**Biaxial strain in the (001) plane required for a target band gap in C (diamond)**

This entry documents a search for the biaxial strain in the (001) plane at which C (diamond) attains a band gap of 3.626 eV (tolerance 0.060 eV), using vdW-DF-cx in VASP. Calculations are available only at the following settings: 0, +1.2, +2.4 and +3.6 %.

At 0 %, the initial calculation yields 4.092 eV.

The search began at the end of the range of settings. That result exceeded the target, which leaves settings in only one direction. Accordingly, +1.2 % followed, with a result of 3.666 eV. The result is close enough to 3.626 eV, so no further runs are needed. The search took two runs.